The question here is which biaxial strain in the (010) plane sets the minimum direct gap of Al3In3As4P2 (Cm) to 0.750 eV, within 0.020 eV, and we answer it with PBEsol calculations in VASP. Calculations are possible at -0.8, 0, +0.8 and +1.6 % and at no intermediate or further settings.

A first calculation at 0 % gives 0.877 eV. Since the result is too high and one run does not fix the direction, a second run follows at −0.8 %. It gives 1.005 eV. The last two runs, joined by a straight line, point to about +0.79 %. At +0.8 %, the nearest available setting, the result is 0.741 eV. This lies within the tolerance of the target, so the search ends.